Among 16 crystals of space group Imm2, we look for one whose band gap comes to 3.751 eV, allowing 0.200 eV. The band gap is obtained with HSE06 in the unnamed plane-wave code, candidate by candidate. The crystal structures had been relaxed beforehand with PBE.

For every candidate the mean atomic mass is known in advance. The values are given below.

```
candidate   mean atomic mass (u)
YTiAl2O6                      29
HfPtSe2S2                     99
Sc2GeTe3Se                    89
NbPtSe2S2                     85
Zr3Hf3N8                      66
Hf3Si3N8                      52
LuGaO3                        59
Ga3Sb2N                       78
InBiTeS2                     103
ScInTeS2                      70
BaTi2PbO6                     54
Sc2GeTe2S2                    69
LuYAl2O6                      41
In2Te3                       122
Si3Ge2                        46
PtWSe2S2                     100
```

Among crystals of space group Imm2, a higher mean atomic mass has mostly gone together with a smaller band gap in earlier results, and the search makes use of this.

The search starts with Zr3Hf3N8. Its band gap is 1.746 eV.

This is too low, so a crystal with a lower mean atomic mass comes next: LuYAl2O6, with 41 u. It gives 6.231 eV.

According to a straight line through the two most recent results, the target corresponds to a mean atomic mass of about 55 u. Of the crystals not yet calculated, BaTi2PbO6, with 54 u, lies nearest, and it gives 3.757 eV.

With this result inside the tolerance, the search among the crystals stops here.